This section follows a search for the pressure that brings the volume per atom of CaTi2GeO6 (Fm-3m) to 11.17 Å³, with a tolerance of 0.02 Å³, based on PBEsol runs in VASP. Runs are available at 0, 3, 6 and 9 GPa and at no other settings, which means the setting in question can only be one of these.

The initial run is made at 0 GPa and gives 11.34 Å³. It is known that pressure lowers the volume per atom. With the current value too high, this pointed the search toward 6 GPa, and the run there gave 11.02 Å³.

A straight line through the last two runs reaches the target at about 3.2 GPa, so the nearest available setting, 3 GPa, is taken next and gives 11.18 Å³. This lies within the tolerance, so the search ends here after three runs.